Which strain along [111] under uniaxial stress gives AlIn3P4 (P-43m) the wanted band gap

At which strain along [111] under uniaxial stress does AlIn3P4 (P-43m) have a band gap of 1.17 eV, within 0.01 eV? The calculations below, done with PBEsol in the unnamed code, answer this. The available settings for runs are -3, -2, -1 and 0 %, and no others.

The first setting is 0 %. The result is 1.19 eV.

With the first run at the limit of the range giving a value that was too high, every remaining setting lies on one side of it. Next in line was -1 %, which gave 1.17 eV. The result is within the tolerance. The search is finished after two runs.